**Search over biaxial strain in the (0001) plane for a target mean nearest-neighbour distance in YCo5 (P6/mmm)**

At which biaxial strain in the (0001) plane does the mean nearest-neighbour distance of YCo5 (P6/mmm) come to 2.446 Å, within 0.001 Å? Calculations with PBEsol in VASP are used to answer this. Only the settings -1.5, -1, -0.5 and 0 % were available for the runs.

With the setting at -0.5 %, the first result is 2.459 Å.

With the value too high, the choice of the next setting follows from the fact that stretching a crystal usually moves its atoms apart. It is -1.5 %, with a result of 2.446 Å.

That result lies close enough to 2.446 Å, so no further run is needed.